Which of 14 films with (100) faces that contain phosphorus comes to an electron affinity of 3.29 eV, give or take 0.07 eV? To find out, PBE0@PBE calculations in GPAW are run for one candidate at a time. The crystal structures used here had been relaxed beforehand with PBE.

The following table gives, for each candidate, the band gap obtained in earlier calculations.

```
candidate         crystal structure                    film  band gap (eV)
AlGa3InP5(100)                    –  9 Å, In at the surface          2.578
Ga3As2P(100)                   Imm2                   6.0 Å          1.724
Al4GaAs2P3(100)                Imm2                   7.9 Å          2.661
Al6Ga4As5P5(100)                  –   8 Å, P at the surface          2.565
Al3Ga2As2P3(100)               Imm2                   5.9 Å          1.702
In5AsP4(100)                   Imm2                   8.5 Å          2.286
AlGa4P5(100)                   Imm2                   5.8 Å          1.802
SrZnPF(100)                  P4/nmm                   6.1 Å          2.211
AlPO4(100)                      I-4                  10.2 Å          6.417
Na3PSe4(100)                P-42_1c                  11.1 Å          3.170
AlGa2P2N(100)                  Imm2                   3.6 Å          2.676
Ga3In2P5(100)                  Imm2                   4.0 Å          3.201
AlGa3BP5(100)                     –   9 Å, B at the surface          2.201
AlGa2P3(100)                 Cmc2_1                  11.6 Å          3.076
```

Earlier results for films with (100) faces that contain phosphorus show that those with a larger band gap mostly have a smaller electron affinity, and this guides the choice of candidates.

The crystal AlGa3BP5(100) comes first, and its electron affinity turns out to be 4.06 eV. The value is too high, which points to a larger band gap. The next choice, Ga3In2P5(100) at 3.201 eV, yields 3.15 eV. By a linear estimate from the last two results, the target corresponds to a band gap near 3.047 eV. The closest remaining candidate is AlGa2P3(100) (3.076 eV), which yields 3.25 eV. This result lies within the tolerance, and the crystal is the one sought.